The aim of this numerical experiment is to find the pressure at which the volume per atom of W2Si3Ge (Cmmm) reaches 13.32 Å³, within 0.02 Å³, using PET-OMAD-S calculations in UPET. Within the present set of calculations, the setting can take only the values 0, 2.5, 5 and 7.5 GPa, and values in between are not accessible.

At 0 GPa, the starting point of the search, the result is 13.76 Å³. As the current result is too high and pressure lowers the volume per atom, the search continues on the side this indicates, with 5 GPa. That run gives 13.45 Å³. The linear estimate from the last two runs places the target at roughly 7.1 GPa, so the next run is made at 7.5 GPa, the nearest setting available. It gives 13.31 Å³. Since this falls inside the tolerance, the search ends, after three runs in total.